For a set of 13 films with (110) faces, a candidate with an electron affinity of 4.29 eV, within 0.10 eV, was sought. The calculations were performed with CP2K 2026.2 and PBE+D3, one candidate at a time. Prior to these calculations, all structures were relaxed at the PBE level. Earlier calculations provide the band gap for every candidate. These values are given below.

```
candidate,crystal structure,film,band gap (eV)
Sb4Te3Se3(110),C2/m,7.0 Å,0.9
MgTe(110),zinc blende,16.1 Å,2.2
GeSnO4(110),I4_1md,4.7 Å,1.9
AlN(110),zinc blende,15.6 Å,2.8
LiCuO(110),I4/mmm,12.0 Å,1.5
Cs2GaAgF6(110),Fm-3m,9.5 Å,2.7
BaSe(110),rock salt,14.1 Å,1.7
InCuSe2(110),I-42d,8.3 Å,0.6
AgPS3(110),C2/m,22.6 Å,1.4
Si2GeC(110),Pmc2_1,12.0 Å,0.9
AlAs(110),zinc blende,10.1 Å,0.8
NaLaO2(110),I4_1/amd,8.5 Å,1.6
Cs2LiCl3(110),Cmcm,12.6 Å,4.3
```

Candidates were selected with the help of earlier results for films with (110) faces, which show that a larger band gap mostly coincides with a smaller electron affinity.

A value of 3.72 eV was obtained for the first candidate, Cs2GaAgF6(110). This result is too low, so a crystal with a smaller band gap was chosen next: MgTe(110), whose band gap is 2.2 eV. It gave 2.91 eV. The result for MgTe(110) moved away from the target, contrary to the rule of thumb, which indicates that the band gap is not the only factor. The search was nevertheless continued. A crystal with a smaller band gap was required, since the result was too low. For AgPS3(110), with 1.4 eV, the calculation yielded 4.31 eV. With this value, the crystal sought was found, and no further candidates were examined.